# Searching over biaxial strain in the (100) plane for a target mean nearest-neighbour distance in CaMgHN (I4_1md)

For CaMgHN (I4_1md), we look for the biaxial strain in the (100) plane that gives a mean nearest-neighbour distance of 2.2109 Å (within 0.0010 Å). Calculations with PBE in VASP 6.6.1 will tell us. The answer must come from the settings we can actually run. Those are -1.5, -0.75, 0, +0.75 and +1.5 %, and only those.

Run one, at +0.75 %, gives 2.2230 Å. Physics tells us that stretching a crystal usually moves its atoms apart. The value is too high, so we step to -0.75 %. The result is 2.2110 Å. This is within the tolerance, and the search ends. In total we made two runs.